Finding the biaxial strain in the (001) plane that gives AlGa4As5 (I-4) a chosen mean nearest-neighbour distance

The aim here is a mean nearest-neighbour distance of 2.474 Å for AlGa4As5 (I-4), to within 0.001 Å, by adjusting the biaxial strain in the (001) plane. Each trial is a calculation with PBEsol in GPAW. Only the following settings can be computed: 0, +0.5, +1 and +1.5 %.

A first calculation at 0 % yields 2.462 Å. With the current result too low, physics offers a clear hint: stretching a crystal usually moves its atoms apart. Following that hint, the search moves to +1 %, which gives 2.470 Å.

The last two points, joined by a straight line, suggest about +1.50 %. So the next run is at +1.5 %, the nearest setting, with a result of 2.474 Å. That result lies within the tolerance, and the search ends here, after three runs.